Calculations with PBE, run in Quantum ESPRESSO 7.5, are used to find the pressure that gives AlIn2N3 (P-3m1) a lattice parameter a of 3.138 Å within 0.002 Å. The runs are restricted to the settings 0, 2, 4 and 8 GPa. Intermediate values cannot be computed.

A first run is made at 0 GPa. It gives 3.180 Å. The value obtained is too high. Physically, pressure usually shortens the lattice parameters. The search accordingly proceeds to 2 GPa, with a result of 3.168 Å.

The last two runs, joined by a straight line, point to about 7.0 GPa. At 8 GPa, the nearest setting available, the result is 3.137 Å. This is within the tolerance, and the search ends here.

For reference, the runs are collected in the following table in the order carried out.

| pressure (GPa) | a (Å) |
|---|---|
| 0 | 3.180 |
| 2 | 3.168 |
| 8 | 3.137 |